The question here is at which biaxial strain in the (001) plane the density of BAs (zinc blende) reaches 5.29 g/cm³, to within 0.01 g/cm³. We answer it with GFN1-xTB calculations in tblite. Runs were not possible at arbitrary settings. We could use 0, +0.75, +1.5 and +2.25 % and no others.

To start, we try +0.75 %, which gives 5.39 g/cm³.

The result so far is too high. Since stretching a crystal usually lowers its density, the next setting should lie on the side that corrects this, so we ran +1.5 %, which gave 5.34 g/cm³.

The last two runs define a straight line, and it meets the target at about +2.25 %. Since +2.25 % is the nearest setting we can use, we run there and find 5.29 g/cm³.

This result meets the target within the tolerance, so we stopped the search at this point.